### Solving for the pressure at which SiGeSn2Se8 (P-1) reaches a target lattice parameter a

We seek the pressure at which SiGeSn2Se8 (P-1) has a lattice parameter a of 6.31 Å, within 0.01 Å. The calculations use PBEsol in VASP. We can run the calculation at 0, 1, 2 and 4 GPa, and at no other setting.

We start at 0 GPa. The result is 6.42 Å. The value so far is too high. We know that pressure usually shortens the lattice parameters. The next setting is therefore 1 GPa. It gives 6.37 Å.

A straight line through the last two runs reaches the target at about 2.2 GPa. The nearest available setting is 2 GPa. It gives 6.31 Å. The target of 6.31 Å is met within the tolerance. The search stops here.

All runs from the steps above are collected below in the order in which they were made.

| pressure (GPa) | a (Å) |
|---|---|
| 0 | 6.42 |
| 1 | 6.37 |
| 2 | 6.31 |